### Which biaxial strain in the (111) plane brings LiF (rock salt) to the wanted density?

At which biaxial strain in the (111) plane does the density of LiF (rock salt) come to 2.67 g/cm³, within 0.01 g/cm³? We run WC calculations in GPAW 26.7.0 to find out. At present the workflow accepts just the settings -2, -1, 0, +1 and +2 %.

The first run, at 0 %, gives 2.59 g/cm³. The current value is too low, and stretching a crystal usually lowers its density. The next run therefore uses -2 % and returns 2.67 g/cm³. That meets the tolerance, and the search for 2.67 g/cm³ ends here.